Control of the strain normal to the plane of NaLaHf2O6 (I-42m) through the biaxial strain in the (110) plane

We sought the biaxial strain in the (110) plane at which the strain normal to the plane of NaLaHf2O6 (I-42m) reaches −1.09 %, within 0.10 %. The strain normal to the plane was calculated with SevenNet-0 in SevenNet 0.13.0. Only -2, -1, +1 and +2 % are available as settings for the runs.

The first run, at −1 %, gives 0.61 %. It is known that a crystal that is stretched in a plane usually gets thinner across it. The result so far was too high, so the next setting was +2 %. This gave −1.15 %. The search stops here, since the result matches −1.09 % within the tolerance. An interpolation between the runs places exactly −1.09 % at about +1.90 %.